## Tuning the volume per atom of Sc2O3 (C2/m) by strain along [001] under uniaxial stress

To determine the strain along [001] under uniaxial stress that gives Sc2O3 (C2/m) a volume per atom of 11.212 Å³ (within 0.010 Å³), I performed calculations with PBEsol in SIESTA. Calculations are available only at the following settings: 0, +1.5, +3 and +4.5 %.

The run at +3 %, with which I began, gives 11.118 Å³.

The value so far is too low. Since stretching a crystal usually gives it more volume, I move to +4.5 %, which gives 11.215 Å³. This lies within the tolerance of the target, so I end the search here, after two runs.